For Si (diamond), which thickness of a hydrogen-capped film with (111) faces brings the minimum direct gap to 1.91 eV? We accept a result within 0.02 eV. Calculations are done with PBEsol, using SIESTA 5.4.2. The setting is limited to a fixed set. It can take 6.3, 9.4, 12.6 and 15.7 Å, and nothing in between.

Starting at 15.7 Å gives 1.55 eV. As the first run was made at an end of the range and fell short, there is just one direction left to explore. Trying 9.4 Å gives 1.71 eV.

That moved toward the target but did not reach it. We continue to 6.3 Å, which gives 1.92 eV. Close enough. The search stops after three runs.